Which of the 11 crystals of four elements reaches an effective electron mass of 0.47 mₑ, within 0.02 mₑ, follows from calculations with revTPSS in VASP, run for one candidate at a time. Before these calculations, a relaxation with PBE fixed the crystal structures. Each candidate already has a calculated minimum direct gap from earlier work, listed here:

| candidate | structure | minimum direct gap (eV) |
|---|---|---|
| NaBiI2F2 | P4mm | 1.71 |
| NaBiCl2F2 | P4mm | 2.89 |
| ScAl2BN4 | P3m1 | 2.34 |
| BaSrTi2O6 | Pm | 2.68 |
| YSc3InN5 | R3m | 1.36 |
| Ba2TiPbO6 | Fm-3m | 1.41 |
| YAlSi2O7 | C2/m | 4.94 |
| LuYSi2O7 | C2/m | 4.95 |
| AlGaSbAs | R3m | 0.46 |
| La2LuYO6 | P3m1 | 3.66 |
| LuYAl2O6 | P-3m1 | 3.90 |

Earlier results for crystals of four elements show that those with a larger minimum direct gap mostly have a larger effective electron mass. This guides the choice of candidates.

The search starts with LuYAl2O6, whose effective electron mass comes out at 0.37 mₑ. Too low. A candidate with a larger minimum direct gap follows, namely YAlSi2O7 at 4.94 eV, and yields 0.47 mₑ. The crystal therefore fits the target, which ends the search.